The pressure required for the lattice parameter c of TiWO5 (Pm) to reach 7.3174 Å, within a tolerance of 0.0100 Å, is located by a series of r2SCAN runs in VASP 6.6.1. Only the settings 0, 2.5, 5 and 7.5 GPa were accessible to the calculations.

The search is started at 0 GPa, where 7.3579 Å is obtained. The current value was too high. Given that pressure usually shortens the lattice parameters, a run at 2.5 GPa was carried out, and 7.2838 Å was found. No setting meets the tolerance. The neighbouring settings 0 GPa and 2.5 GPa give results either side of the target of 7.3174 Å, but neither lies close enough. The nearer is 2.5 GPa, with 7.2838 Å, and a straight line between the two results reaches 7.3174 Å at about 1.4 GPa.